### Finding the biaxial strain in the (0001) plane that gives TiTe2 (CdI2 type) a target mean nearest-neighbour distance

Which biaxial strain in the (0001) plane brings the mean nearest-neighbour distance of TiTe2 (CdI2 type) to 2.7582 Å, within 0.0007 Å? Calculations with r2SCAN+rVV10 in VASP can answer this. Calculations can only be run at the following settings: -2.4, -1.6, -0.8 and 0 %.

At 0 %, the calculation gives 2.7682 Å.

At this point the result is too high. It is known that stretching a crystal usually moves its atoms apart, so the search moves to −1.6 %. This gives 2.7585 Å.

The result is within the tolerance, which ends the search after two runs.